Calculations with r2SCAN in VASP 6.6.1 are made one candidate at a time, to find which of 10 films that contain tellurium has an ionisation energy of 5.458 eV, within 0.040 eV.

The table below lists the band gap of each candidate, taken from earlier calculations.

| candidate | crystal structure | film | band gap (eV) |
|---|---|---|---|
| GaCuTe2(110) | I-42d | 4.2 Å | 1.48 |
| Cd5TeSe2S2(100) | I-4m2 | 4.3 Å | 1.89 |
| Hg2TeS(11-20) | R3m | 4.4 Å | 1.53 |
| GaIn3Te4(100) | I-42m | 4.1 Å | 0.86 |
| ZnAlSbTe(11-20) | R3m | 6.5 Å | 0.84 |
| NaLaTe2(10-10) | R-3m | 4.0 Å | 0.95 |
| MgTe(11-20) | wurtzite | 6.9 Å | 3.28 |
| Hg3TeS2(11-20) | P3m1 | 8.8 Å | 0.98 |
| Cs2TeCl6(111) | Fm-3m | 6.0 Å | 3.05 |
| CdHg2Te2Se(11-20) | P3m1 | 9.2 Å | 1.16 |

Previous results offer a hint for films that contain tellurium: where the band gap is larger, the ionisation energy is mostly higher too.

The first candidate is CdHg2Te2Se(11-20), and its ionisation energy comes out as 5.369 eV. To bring the value up, a crystal with a larger band gap is chosen: GaCuTe2(110), at 1.48 eV. It gives 5.137 eV. Here GaCuTe2(110) goes the wrong way, which shows that band gap is not the whole story. The search continues. Since the value is below the target, Cd5TeSe2S2(100) follows, its band gap of 1.89 eV being larger. It returns 5.582 eV. Going by a straight line through the last two results, the target should sit at a band gap of about 1.78 eV. Next comes Hg2TeS(11-20) (1.53 eV), giving 5.473 eV. This crystal fits, and the search ends here.